## Crystals of space group Fm-3m screened for a given density of states near the Fermi level

The question was which of 11 crystals of space group Fm-3m would give a density of states near the Fermi level of 0.67 states/eV per atom, with a tolerance of 0.03 states/eV per atom. Candidates were calculated one after the other with PBEsol in VASP. The table below gives the mean nearest-neighbour distance for each candidate, taken from calculations made earlier.

```
candidate	mean nearest-neighbour distance (Å)
SrHfRu2O6	2.09
NaSr2OsS6	2.54
Cs2IrCl6	2.60
InBiH6	1.95
TiCu7	2.57
Ni3Sn	2.53
AgW2O6	2.01
K2PbClF6	2.39
Cs2CdPbH6	2.29
La2TiNiS6	2.45
NaTa2BiO6	2.17
```

Earlier results for crystals of space group Fm-3m showed that those with a larger mean nearest-neighbour distance mostly had a higher density of states near the Fermi level, and this guided the choice of candidates. We started with TiCu7, which gave 0.72 states/eV per atom. The result was above the target, and we moved to a smaller mean nearest-neighbour distance with Ni3Sn (2.53 Å), which gave 0.67 states/eV per atom. This was the crystal we had been looking for, and the search ended there.